Which of 11 crystals that contain magnesium has a band gap of 4.44 eV, within 0.20 eV? The band gap is calculated with HSE06@PBE in GPAW, one candidate at a time. Geometries: relaxed earlier with PBEsol.

For every candidate the mean atomic mass is known beforehand. It is given below.

```
candidate,mean atomic mass (u)
Mg2P2O7 (C2/m),20.23
MgZnCdTe3 (P6_3mc),97.48
KLaMg2O4 (P4/mmm),36.33
MgGeAs2 (I-42d),61.69
MgSnN2 (Pna2_1),42.76
Mg3Hg5SeS7 (P3m1),86.20
MgZnTe2O8 (P2),39.41
MgZnPI (P3m1),61.89
Mg3NF3 (Pm-3m),20.56
Cs2MgCdBr6 (P-3m1),88.20
MgGeO3 (C2/c),28.99
```

Earlier results for crystals that contain magnesium show that those with a higher mean atomic mass mostly have a smaller band gap. This trend, which holds for crystals that contain magnesium, was used to guide the choice.

The search begins with MgSnN2, which gives 2.21 eV. This is too low, so a crystal with a lower mean atomic mass is taken next: Mg2P2O7, with 20.23 u. It gives 7.41 eV. By the linear estimate, the mean atomic mass should be about 33.10 u. Nearest among the remaining crystals: KLaMg2O4, 36.33 u, giving 2.60 eV. From a straight line through the latest two points, a mean atomic mass of about 30.17 u is expected. MgGeO3 (28.99 u) is calculated next: 4.51 eV. The crystal sought is therefore this one. No further candidates were examined.